### Finding the share of Sb replaced by As that gives GaSb (zinc blende) the density we want

The question here is simple: which share of Sb replaced by As gives GaSb (zinc blende) a density of 5.53 g/cm³, to within 0.01 g/cm³? We answer it step by step with PET-OMAD-S calculations in UPET 0.3.1. You cannot pick any setting you like, though. A run can be carried out at 0, 25, 50, 75 and 100 % only.

We begin at 100 %, which gives 5.29 g/cm³. Our first run sat at one end of the range of settings, and the value it gave was too low. The only way forward is towards the other end, so we try 50 % next and obtain 5.46 g/cm³. A linear estimate from the last two runs points to about 29 %. The nearest setting we can use is 25 %, and it gives 5.53 g/cm³. This is near enough to 5.53 g/cm³, so we stop after three runs.